# How the band gap of BaSnF4 (P4/nmm) responds to strain along [110] under uniaxial stress

The target is a band gap of 3.53 eV for BaSnF4 (P4/nmm), with a tolerance of 0.01 eV. The setting varied is the strain along [110] under uniaxial stress. Each run uses PBE+D3(BJ) in the unnamed plane-wave code. Only the settings 0, +1, +2 and +3 % were available for the runs.

We begin at 0 %. The result is 3.56 eV. Since the first setting lies at one end of the range, a result that is too high leaves only one side open. The search moves to +1 %. This run gives 3.51 eV. Neither 0 % nor +1 % gives a result within the tolerance. Their results lie on opposite sides of the target of 3.53 eV. The closest value is 3.51 eV, from +1 %. Linear interpolation between them gives approximately +0.6 %.